At what strain along [100] under uniaxial stress does MnCl2 (C2/m) reach a volume per atom of 22.325 Å³, to within 0.010 Å³? Calculations with rev-vdW-DF2 in VASP answer this. The runs are restricted to -1, 0, +1 and +2 %. No other settings can be used.

At 0 %, the first value obtained is 22.140 Å³. So far the result is too low, and we know that stretching a crystal usually gives it more volume. That points to +2 % as the next setting. It gives 22.331 Å³. This meets the target of 22.325 Å³ within the tolerance, so no further runs are needed.